**Finding the share of In replaced by Al that gives In5Sb2P3 (Cm) a target formation energy**

I wanted to find the share of In replaced by Al at which In5Sb2P3 (Cm) has a formation energy of -0.35 eV/atom, give or take 0.01 eV/atom, and used PET-MAD-S 1.6 in UPET 0.3.1 to get there. I can only run the calculations at 0, 40, 60, 80 and 100 %, so the answer has to come from one of those settings.

First I tried 80 %. That gives -0.43 eV/atom.

That falls short of the target. With only one run the direction is unknown, so I checked 100 %, which gives -0.48 eV/atom.

The straight line through the last two results hits the target around 48 %. The closest setting is 40 %, and that gives -0.35 eV/atom.

That falls inside the tolerance, and the search took three runs in total.